**Finding the biaxial strain in the (100) plane that gives KZrCuS3 (Cmcm) the wanted volume per atom**

At which biaxial strain in the (100) plane does the volume per atom of KZrCuS3 (Cmcm) come to 21.8 Å³, within 0.1 Å³? Calculations with CHGNet 0.3.0 in the chgnet package answer this. For this exercise, the available settings are limited to -1, 0, +1 and +2 %.

A first calculation at +2 % yields 22.7 Å³. So far the result is too high, and it is known that stretching a crystal usually gives it more volume. The search therefore continues with +1 % and obtains 22.4 Å³.

Taking a straight line through the last two points, the target falls at about -1.0 %. Running at the nearest setting, -1 %, gives 21.8 Å³. That is close enough to 21.8 Å³ to lie within the tolerance, so the search stops after three runs.